## Films with (11-20) faces that contain sulfur with a prescribed ionisation energy

This entry seeks, among 12 films with (11-20) faces that contain sulfur, one with an ionisation energy of 5.958 eV, within 0.060 eV. The ionisation energy is calculated for one candidate at a time with PBE in VASP.

Below, the mean nearest-neighbour distance of each candidate is given as found in earlier calculations.

```
candidate	crystal structure	film	mean nearest-neighbour distance (Å)
Zn5Se2S3(11-20)	R3m	3.9 Å	2.295
Ca3Se2S(11-20)	P-6m2	4.1 Å	2.746
Zn5SeS4(11-20)	R3m	3.9 Å	2.282
SnPb4S5(11-20)	R-3m	8.4 Å	2.724
MgZn4S5(11-20)	R3m	7.8 Å	2.307
ScAgS2(11-20)	R3m	5.6 Å	2.447
Pb2SeS(11-20)	R-3m	4.3 Å	2.763
MnCdS2(11-20)	R3m	6.1 Å	2.395
ZnAlInS4(11-20)	R3m	9.9 Å	2.347
MgZnSeS(11-20)	P3m1	16.1 Å	2.413
ZnCdSeS(11-20)	P3m1	6.2 Å	2.392
Mg3TeSeS(11-20)	P3m1	4.3 Å	2.484
```

In earlier results for films with (11-20) faces that contain sulfur, crystals whose mean nearest-neighbour distance is larger mostly had a lower ionisation energy. The search follows this rule within the family.

1. For MgZn4S5(11-20), the first candidate, the calculation gives 6.207 eV.
2. Too high a value calls for a larger mean nearest-neighbour distance. The candidate ZnCdSeS(11-20), with 2.392 Å, is calculated next and gives 5.982 eV.

This crystal matches the target of 5.958 eV and is the one that was looked for. The search ends after two runs.